### Adjustment of biaxial strain in the (0001) plane to set the mean nearest-neighbour distance of Si3GeC4 (P3m1)

Question: at which biaxial strain in the (0001) plane does the mean nearest-neighbour distance of Si3GeC4 (P3m1) reach 1.8873 Å, within 0.0007 Å? The answer is obtained from PBEsol calculations in VASP. Calculations are available only at -1.5, -1, -0.5 and 0 %.

At 0 %, the calculation yields 1.8953 Å. The result is too high. The next setting, -0.5 %, was taken on the side indicated by the fact that stretching a crystal usually moves its atoms apart. It gave 1.8922 Å.

A straight line through the last two results puts the target near -1.29 %. At -1.5 %, the nearest setting available, the value is 1.8818 Å. A straight line through the last two runs reaches the target at about -0.97 %. The nearest available setting is -1 %, which gives 1.8874 Å. The deviation from the target 1.8873 Å is within the tolerance, so the search stops here.

Runs are tabulated below in the sequence in which they were performed.

\begin{tabular}{lr}
\hline
strain (\%) & mean nearest-neighbour distance (Å) \\
\hline
0 & 1.8953 \\
-0.5 & 1.8922 \\
-1.5 & 1.8818 \\
-1 & 1.8874 \\
\hline
\end{tabular}